### A target density among crystals of space group C2/c that contain nitrogen

PET-MAD-S 1.6 calculations in UPET are run on 12 crystals of space group C2/c that contain nitrogen, one at a time, until one shows a density of 4.220 g/cm³ within 0.300 g/cm³.

The following table gives the mean atomic mass, already known, for each candidate.

| candidate | mean atomic mass (u) |
|---|---|
| Hf3NbN4 | 85.55 |
| TiTaNbN3 | 60.62 |
| TiNb2N3 | 45.95 |
| Sc2AlN3 | 26.49 |
| ScInN2 | 46.95 |
| Lu3InN4 | 86.97 |
| HfTi2CN2 | 52.37 |
| BaN2 | 55.11 |
| ScGaInN3 | 45.25 |
| Sc3InN4 | 38.21 |
| Mg3Al2N4 | 20.32 |
| RbReN2F2 | 56.28 |

In earlier results on crystals of space group C2/c that contain nitrogen, the density was mostly higher for those with a higher mean atomic mass. This trend guides the choice.

The search starts with Sc3InN4, which yields 5.447 g/cm³. The last result is above the target, so Sc2AlN3 follows, whose mean atomic mass of 26.49 u is lower. It yields 4.244 g/cm³. That matches the target of 4.220 g/cm³, and the search among the crystals stops here.